The goal is the share of Mg replaced by Zn that brings the volume per atom of Mg2Si (antifluorite) to 20.70 Å³, with a tolerance of 0.20 Å³. The runs use r2SCAN in the unnamed plane-wave code. Only the settings 0, 25, 50, 87.5 and 100 % are available for runs.

The first run, at 0 %, gives 21.22 Å³. Because the first run already sits at an extreme setting and its value is too high, the search can only move in one direction. The next run takes 50 % and yields 18.56 Å³.

The next run goes to 25 %, inside the interval from 0 % to 50 % that contains the target. It returns 20.08 Å³. Between 0 % and 25 % there is no further setting, and the target of 20.70 Å³ sits between their results. Neither is within the tolerance. The search reports 0 % as the closest, at 21.22 Å³, and estimates by a straight line that the target lies near 11 %.